Density among crystals that contain scandium

The candidates are 12 crystals that contain scandium. The goal is a density of 5.87 g/cm³, within 0.10 g/cm³. We calculate the density of one candidate after another, with PET-MAD-S 1.6 in UPET 0.3.1.

The mean atomic mass of each candidate is already known:

\begin{tabular}{lr}
\hline
candidate & mean atomic mass (u) \\
\hline
ScTaP2 (P-3m1) & 72 \\
YSc2GaN4 (Cm) & 38 \\
Sc5AlN6 (C2/m) & 28 \\
ScInGe (half-Heusler) & 77 \\
ScPt3 (Cu3Au type) & 158 \\
ScV2IN2 (P-6m2) & 50 \\
Y2ScGaN4 (R3m) & 44 \\
Sc6Al3InN10 (Pm) & 30 \\
YScGaInN4 (P2/m) & 47 \\
ScP (rock salt) & 38 \\
Y2ScIn3N6 (C2) & 54 \\
Sc2AlInN4 (P2/m) & 36 \\
\hline
\end{tabular}

For crystals that contain scandium, those with a higher mean atomic mass mostly have a higher density. This guides the choice.

We begin with Sc2AlInN4 and get 5.49 g/cm³. That is too low. So a crystal with a higher mean atomic mass is next: YSc2GaN4, with 38 u. It gives 5.40 g/cm³. This is further from the target, not closer. So the mean atomic mass is not the only factor. We go on with the search after YSc2GaN4. Since the value was below the target, the search moved to a higher mean atomic mass with YScGaInN4, at 47 u, which gave 6.37 g/cm³. Draw a straight line through the last two results. It meets the target at a mean atomic mass of about 42 u. So we try Y2ScGaN4, whose mean atomic mass is 44 u. It gives 5.81 g/cm³. The result meets 5.87 g/cm³. This is the crystal we sought, found after four runs.